For KLaAs (Imm2), we search for the pressure that gives a lattice parameter b of 4.834 Å within 0.020 Å. The calculations use PET-MAD-S 1.6 in UPET. Calculations are possible at 0, 2, 4 and 6 GPa and at no intermediate or further settings.

At 0 GPa, the first run yields 4.953 Å.

The value so far is too high. Since pressure usually shortens the lattice parameters, the next run moves to 2 GPa, which gives 4.824 Å.

This is close enough to the target of 4.834 Å, which ends the search after two runs.